### Searching crystals of space group Pmm2 for a target band gap

The goal is a crystal with a band gap of 1.9 eV, within 0.1 eV. The candidates are 12 crystals of space group Pmm2. We compute them one after another with LAK in VASP. The following table lists the formation energy of every candidate from earlier calculations.

\begin{tabular}{lr}
\hline
candidate & formation energy (eV/atom) \\
\hline
MgCdSeS & -1.2160 \\
PtRu3 & 0.0355 \\
TaVN2 & -1.2105 \\
SrHf2PbO6 & -3.3469 \\
Al4As3P & -0.6250 \\
CdPbSeS & -0.6777 \\
Mg2TiSnO6 & -2.5281 \\
CaPbPBr & -1.0165 \\
MgZn3O4 & -2.0791 \\
BaPbPBr & -1.0356 \\
MgZn3Te4 & -0.6929 \\
SrPbPBr & -1.0312 \\
\hline
\end{tabular}

Among crystals of space group Pmm2, those with a higher formation energy mostly have a smaller band gap, according to earlier results. The search uses this trend. The search begins with TaVN2. Its band gap is 0.0 eV. This falls short of the target. The next candidate has a lower formation energy. We choose Mg2TiSnO6, with −2.5281 eV/atom, which yields 2.9 eV. The last two results define a straight line. It meets the target at a formation energy of roughly −2.0738 eV/atom. We take MgZn3O4 (−2.0791 eV/atom), the nearest candidate left, and obtain 1.9 eV. It matches 1.9 eV within the tolerance. The search ends after three runs.